# How I found the share of Nb replaced by Mo for a chosen density of states near the Fermi level in Ta2Nb3WC3N3 (P31m)

I searched for the share of Nb replaced by Mo at which the density of states near the Fermi level of Ta2Nb3WC3N3 (P31m) comes to 0.238 states/eV per atom, with a tolerance of 0.002 states/eV per atom, running r2SCAN+rVV10 in VASP 6.6.1. I took the crystal structures from an earlier relaxation with r2SCAN and did not relax them again. I can only run the calculations at 0, 33.3, 66.7 and 100 %, so the answer has to come from one of those settings.

I started at 0 % and got 0.352 states/eV per atom. With the first run placed at one end of the range of settings and its result too high, all remaining candidates lie on a single side. Among them, 33.3 % comes next, and it gives 0.291 states/eV per atom. From a linear estimate on the last two runs, the target should be at about 62 %. I went with 66.7 %, the nearest option, and it gives 0.245 states/eV per atom. Right direction, not far enough. Going on to 100 % gives 0.239 states/eV per atom. Since this is within the tolerance, I ended the search here.